Calculations with non-SCC DFTB+LJ in DFTB+ 25.1 are used to find the biaxial strain in the (0001) plane at which BN (P6_3/mmc) has a band gap of 3.344 eV, to within 0.005 eV. Relaxation of the structures had been carried out beforehand with rev-vdW-DF2. No settings other than -1.5, 0, +1.5 and +3 % were considered in the runs.

The first calculation, at +1.5 %, results in 3.377 eV. The value exceeds the target, but the direction of change cannot be told from a single run. A further run at -1.5 % gives 3.443 eV.

Linear estimation from the last two results gives about +3.0 %. At +3 %, the nearest setting available, 3.345 eV is obtained. The target of 3.344 eV is met within the tolerance, and the search is stopped.